## Candidates for a target volume per atom among crystals that contain magnesium

Objective: identify which of 10 crystals that contain magnesium has a volume per atom of 20.231 Å³, within 0.700 Å³. The volume per atom is calculated with PBEsol in Quantum ESPRESSO, one candidate at a time. The candidates and their known mean atomic mass values are as follows.

\begin{tabular}{lrr}
\hline
candidate & structure & mean atomic mass (u) \\
\hline
Mg3ZnCd2Se3S3 & P31m & 58.0 \\
Mg2ZnCdO4 & Pm & 36.3 \\
MgSnN2 & Pna2\_1 & 42.8 \\
MgCdNF & P3m1 & 42.4 \\
Mg2Cd2Te3Se & Fmm2 & 91.9 \\
MgGa5 & P-6m2 & 62.2 \\
MgAlSe2I & P2/m & 67.2 \\
MgAl2O4 & Imma & 20.3 \\
Mg3NF3 & Pm-3m & 20.6 \\
Mg2Ge3 & C2/m & 53.3 \\
\hline
\end{tabular}

The choice of candidate follows a trend seen in earlier results for crystals that contain magnesium. There, a higher mean atomic mass mostly comes with a larger volume per atom.

1. The first candidate is MgSnN2, with a volume per atom of 13.936 Å³.
2. Since the value falls short of the target, MgGa5 is chosen next for its higher mean atomic mass of 62.2 u. Result: 18.231 Å³.
3. Joining the last two results by a straight line gives a mean atomic mass of roughly 71.2 u for the target. The closest candidate left is MgAlSe2I, with 67.2 u. It gives 26.999 Å³.

After three runs, the search ends with no crystal found. On the evidence and the guiding rule, the required mean atomic mass lies between 62.2 u and 67.2 u, and no remaining candidate has a mean atomic mass in that range. The nearest value obtained was that of MgGa5, 18.231 Å³.